**Which of the crystals that contain boron has the wanted longitudinal speed of sound**

Question: which of 12 crystals that contain boron has a longitudinal speed of sound of 7.130 km/s, within 0.080 km/s? We calculate the longitudinal speed of sound with PET-OMAD-S in UPET, one candidate at a time.

For every candidate, the mean nearest-neighbour distance is available from earlier calculations. They are listed below.

| candidate | mean nearest-neighbour distance (Å) |
|---|---|
| LiCuB2C2 (Imm2) | 1.7514 |
| V2W2B3C (Cm) | 2.0285 |
| In3BN4 (P-43m) | 1.8242 |
| GaIn4BP6 (Cm) | 2.3257 |
| HfTa3B8 (P6/mmm) | 1.9954 |
| InB2N3 (P3m1) | 1.6196 |
| NbB (Cmcm) | 2.1387 |
| MgTi3B8 (P6/mmm) | 1.9497 |
| B5SbAs2P2 (R3m) | 2.0157 |
| V2B (CdI2 type) | 2.0898 |
| ReB2 (P6_3/mmc) | 1.9547 |
| B4Sb3P (P-43m) | 2.0998 |

Among crystals that contain boron, a larger mean nearest-neighbour distance has mostly gone with a lower longitudinal speed of sound in earlier results, so the search uses that. We start with B5SbAs2P2, which gives 7.559 km/s. Too high, so we go to a larger mean nearest-neighbour distance: V2B (2.0898 Å), which gives 6.862 km/s. On a straight line through the last two points, the target needs a mean nearest-neighbour distance of roughly 2.0613 Å. Nearest among those left: V2W2B3C, at 2.0285 Å. It gives 7.080 km/s. This is the crystal that was sought, with a value matching 7.130 km/s.